**Picking one of the crystals of space group I-4m2 by its minimum optical phonon frequency**

Which of 15 crystals of space group I-4m2 has a minimum optical phonon frequency of 110.4 cm⁻¹, within 2.0 cm⁻¹? To find out, we calculate the minimum optical phonon frequency for one candidate after another with LDA in GPAW.

Below is the bulk modulus of every candidate as obtained in earlier calculations.

```
candidate   bulk modulus (GPa)
AlGa2SbP2                   78
Al3SbAs2                    68
ScTaO4                     188
GaB2SbAs2                  105
Ga2InSb3                    51
BeCd2Te2S                   59
Sc2SeO2                    132
Al2BAs2P                    97
Al2GaSbAs2                  68
Al3Sb2As                    59
AlIn2AsP2                   74
Al2GaAs2P                   81
Si2Ge3Sn                    75
ZnHg2Te3                    50
In2BAsP2                    86
```

Since earlier results for crystals of space group I-4m2 show that those with a higher bulk modulus mostly have a higher minimum optical phonon frequency, we let the bulk modulus guide which candidate comes next.

The first candidate is Al2GaSbAs2, and its minimum optical phonon frequency comes out as 65.3 cm⁻¹. Below target. The next choice is GaB2SbAs2, with a higher bulk modulus of 105 GPa. Its result is 86.5 cm⁻¹. The linear estimate from the last two results is a bulk modulus of about 147 GPa, so we take Sc2SeO2, whose bulk modulus of 132 GPa is nearest among those left. It gives 70.7 cm⁻¹. The value for Sc2SeO2 moved against the expected direction, so the bulk modulus is not all that counts here. We proceed with the remaining candidates. Because the result is too low, we choose ScTaO4 next, whose bulk modulus of 188 GPa is higher. Its value is 111.0 cm⁻¹. That matches the target of 110.4 cm⁻¹ closely enough, and this crystal is the one the search was after.